**Value of the share of Sn replaced by Ge for a chosen lattice parameter a in SiSn (rock salt)**

Which share of Sn replaced by Ge gives SiSn (rock salt) a lattice parameter a of 5.48 Å, within 0.02 Å? Runs with PBEsol in the unnamed code settle the question. Calculations are available only at the following settings: 0, 25, 50, 75 and 100 %.

A first run is made at 0 %. It gives 5.58 Å. Because the first setting lay at the limit of the range and the value came out too high, only one side is left to search. The run at 25 % gives 5.49 Å. With this value inside the tolerance, the search is complete after two runs.